The task is to find, among 11 crystals of space group C2 that contain sulfur, one whose band gap is 1.622 eV within 0.070 eV. Candidates are calculated one by one with LDA, using CP2K.

Each candidate has a formation energy known from earlier calculations. These values appear in the following table.

```
candidate      formation energy (eV/atom)
Mg8S3O5                           -2.0479
Al2Ag2SeS3                        -0.8039
Sn4Pb6Te6Se3S                     -0.3657
Al2Ag2Se3S                        -0.6622
Cd2SeS                            -0.5963
MgZn3Se2S2                        -0.9185
SnPbSeS                           -0.4898
GaAg2BSe2S2                       -0.3685
Mg3ZnSe2S2                        -1.1623
Sn2Pb3Te3SeS                      -0.3695
Sn4Pb6Te6SeS3                     -0.3733
```

Previous results for crystals of space group C2 that contain sulfur indicate that a higher formation energy mostly comes with a smaller band gap. Candidates are chosen with this in mind. The search starts with Cd2SeS. Its band gap is 0.585 eV. Below the target as it is, this result calls for a crystal with a lower formation energy. The choice falls on Mg3ZnSe2S2, with -1.1623 eV/atom, which gives 2.316 eV. According to a straight line through the two most recent results, the target corresponds to a formation energy of about -0.9354 eV/atom. Of the crystals not yet calculated, MgZn3Se2S2, with -0.9185 eV/atom, lies nearest, and it gives 1.793 eV. Fitting a straight line to the last two results gives about -0.8388 eV/atom as the formation energy for the target. With -0.8039 eV/atom, Al2Ag2SeS3 is the nearest candidate left, and it comes out at 1.590 eV. The search ends here. For Al2Ag2SeS3 the value is 1.590 eV, close enough to 1.622 eV, and four runs were made in all.